# Matching the lattice parameter a of VO (rock salt) to a goal through the share of O replaced by N

We want to find the share of O replaced by N at which VO (rock salt) has a lattice parameter a of 4.140 Å, give or take 0.006 Å. To find it, we run PBEsol+U calculations in the unnamed code. The available settings are limited to 0, 50, 75 and 100 %.

The first run, at 100 %, gives 4.085 Å. The value from the first run, made at one end of the range of settings, is too low. The remaining candidates all lie on one side of it. Taking 50 % next, we get 4.120 Å. A straight line through the last two runs reaches the target at about 21 %. The nearest setting available is 0 %, which gives 4.152 Å. The search ends without a match. The target of 4.140 Å falls between the results of the neighbouring settings 0 % and 50 %, yet both miss it by more than the tolerance. Of the two, 0 % comes closest with 4.152 Å. Drawing a straight line between them puts the target at about 19 %.

The table below lists all the runs described above, in the order in which they were made.

| share replaced (%) | a (Å) |
|---|---|
| 100 | 4.085 |
| 50 | 4.120 |
| 0 | 4.152 |